# Matching a wanted volume per atom within crystals of space group Cm that contain phosphorus

We are looking among 14 crystals of space group Cm that contain phosphorus for one with a volume per atom of 25.99 Å³, give or take 0.40 Å³. Each candidate is calculated separately with r2SCAN in VASP. The mean atomic mass of each candidate is already known and listed here.

| candidate | mean atomic mass (u) |
|---|---|
| Al4As3P | 45.46 |
| Al2InAsP2 | 50.94 |
| AlGaIn4Sb2P4 | 76.95 |
| Al2In3As3P2 | 68.51 |
| Al5SbAs5P | 55.19 |
| Ga6Sb5P | 88.18 |
| Al8In2As5P5 | 48.75 |
| WMoP3N | 64.45 |
| Al2GaInAs2P2 | 56.29 |
| In4BiSbP2 | 106.50 |
| In2CdSnAsP3 | 78.58 |
| In8AsP7 | 75.64 |
| Nb3AsP2 | 69.26 |
| Al6Sb3AsP2 | 55.34 |

We can use what is known for crystals of space group Cm that contain phosphorus. In earlier results, those with a higher mean atomic mass mostly had a larger volume per atom, so that is how we pick.

Starting with Al6Sb3AsP2, we get 25.06 Å³. Too low, which points to a higher mean atomic mass. Al2GaInAs2P2, at 56.29 u, gives 22.85 Å³. Al2GaInAs2P2 broke the pattern and moved away from the target. Mean atomic mass is only a guide, and we continue the search. Since that is too low, we choose Nb3AsP2, with a higher mean atomic mass of 69.26 u, and obtain 16.47 Å³. That run for Nb3AsP2 moved away from the target. Mean atomic mass does not settle it by itself, and we carry on. Since that is too low, we choose In4BiSbP2, with a higher mean atomic mass of 106.50 u, and obtain 31.02 Å³. From the last two results, a straight line gives a mean atomic mass of about 93.63 u. Closest among the rest is Ga6Sb5P at 88.18 u, which gives 27.32 Å³. A straight line through the last two results puts the target at a mean atomic mass of about 81.59 u. The nearest remaining candidate is In2CdSnAsP3, at 78.58 u, and it gives 26.29 Å³. The search stops with this crystal, since it is the one we were looking for.